A target minimum direct gap sought within crystals with the rock-salt structure

From a set of 10 crystals with the rock-salt structure, a crystal with a minimum direct gap of 12.2 eV (tolerance 0.2 eV) is sought. The calculations are carried out with GLLB-SC in GPAW, for one candidate at a time. The calculations start from structures that had already been relaxed at the PBEsol level.

The table below gives the known mean atomic mass for every candidate.

```
candidate  mean atomic mass (u)
MgS                        28.2
KCl                        37.3
NaCl                       29.2
NaF                        21.0
BaS                        84.7
RbCl                       60.5
KI                         83.0
CdS                        72.2
NaH                        12.0
AgCl                       71.7
```

Previous results for crystals with the rock-salt structure suggest that the minimum direct gap is mostly smaller when the mean atomic mass is higher, and the candidates are chosen accordingly.

The first candidate is RbCl, whose minimum direct gap comes out as 9.8 eV. With the value too low, KCl is chosen next for its lower mean atomic mass of 37.3 u. The calculation returns 10.0 eV. Too low. The search turns to NaF, whose mean atomic mass of 21.0 u is lower, and finds 12.3 eV. With this result inside the tolerance, the crystal sought has been found after three runs.